For Si (diamond), the thickness of a hydrogen-capped film with (001) faces giving an electron affinity of 3.435 eV within 0.020 eV is located with WC calculations in SIESTA. Runs exist for 5.4, 6.8, 8.2 and 9.5 Å and for no other setting.

At 6.8 Å, the first run yields 3.661 eV. Too high, but with one run the direction is unknown. A second run at 8.2 Å gives 3.735 eV. The result moved away from the target, so the next run is at 5.4 Å in the opposite direction. It gives 3.429 eV. This lies within tolerance, so the search stops after three runs.